# Finding a set substitution energy among arsenic-doped crystals

Among 13 arsenic-doped crystals, which one has a substitution energy of 0.79 eV, within 0.05 eV? PET-OMAD-S calculations in UPET are run for one candidate at a time.

From earlier calculations, the candidates have the following values of change in volume per atom.

| candidate | crystal structure | defect | change in volume (%) |
|---|---|---|---|
| WMo3Si4Ge4 | P4mm | As-doped, cell of 24 atoms | 0.84 |
| TaSiC2 | R3m | As-doped, cell of 28 atoms | 3.86 |
| Sn3PbTe4 | Pm-3m | As-doped, cell of 32 atoms | −1.73 |
| HfTi3Si8 | Amm2 | As-doped, cell of 36 atoms | 0.61 |
| Li2Cu2TeSe | P4mm | As-doped, cell of 24 atoms | −2.87 |
| CoNi3Si8 | I4/mmm | As-doped, cell of 24 atoms | 1.78 |
| Si3Ge | R3 | As-doped, cell of 24 atoms | 0.06 |
| Si3Ge5 | Cm | As-doped, cell of 32 atoms | 0.82 |
| Mg2Zn3Te5 | R3m | As-doped, cell of 40 atoms | −1.08 |
| Si7Ge3 | R3m | As-doped, cell of 30 atoms | 0.48 |
| Ni6Pt2Si3Ge | Pm | As-doped, cell of 24 atoms | 1.90 |
| Ba3Zn3P2TeO14 | P321 | As-doped, cell of 46 atoms | 1.28 |
| In4Sn3Pb | I-42m | As-doped, cell of 32 atoms | −1.61 |

The choice follows a trend seen in earlier results for arsenic-doped crystals. There, a larger change in volume per atom mostly means a higher substitution energy.

The search starts with As-doped Si3Ge. The result is 0.37 eV. That is too low. So the next candidate has a larger change in volume per atom: As-doped Si3Ge5, with 0.82 %. It gives 0.40 eV. The result is below the target. As-doped Ba3Zn3P2TeO14 has a larger change in volume per atom (1.28 %) and is tried next. It gives 4.47 eV. A straight line through the last two points meets the target near a change in volume per atom of 0.86 %. Among those left, As-doped WMo3Si4Ge4 is nearest with 0.84 %. Its result is 0.80 eV. This is the crystal searched for. The search ends.